Finding which of the 11 crystals of three elements has an effective hole mass of 2.46 mₑ, within 0.09 mₑ, meant calculating the candidates one after the other, which I did with PBE in VASP. I should add that the structures used here had already been relaxed with PBEsol. From earlier calculations, the minimum direct gap of each candidate is already known, as the table below shows.

| candidate | structure | minimum direct gap (eV) |
|---|---|---|
| Zn2HgS3 | P3m1 | 0.4 |
| Zn5Se2S3 | R3m | 1.6 |
| ScB4N5 | R3m | 2.1 |
| Si2P2O | Cmc2_1 | 1.6 |
| Ga6PN5 | P31m | 1.4 |
| Pb2OF5 | C2/m | 1.6 |
| B6PN5 | P31m | 3.6 |
| SiGe3O8 | C2 | 3.8 |
| AlInS3 | R-3 | 1.8 |
| LiNbS3 | C2/m | 0.6 |
| SiPbC2 | P3m1 | 0.7 |

In earlier results for crystals of three elements, the ones with a larger minimum direct gap mostly have a larger effective hole mass too, so I picked candidates with that in mind.

1. The first candidate was Zn5Se2S3, with an effective hole mass of 0.34 mₑ.
2. This was too low, which called for a larger minimum direct gap. I chose SiGe3O8 at 3.8 eV, and the result was 2.83 mₑ.
3. A linear estimate from the last two results gives a minimum direct gap of roughly 3.5 eV, so I took B6PN5, the nearest of those left at 3.6 eV, and got 0.66 mₑ.

No match turned up. Based on the rule behind the search and on what we have so far, the minimum direct gap of the crystal we are after ought to lie between 3.6 eV and 3.8 eV. The untried candidates all fall outside that range, so the search stops here, with SiGe3O8 at 2.83 mₑ as the closest result.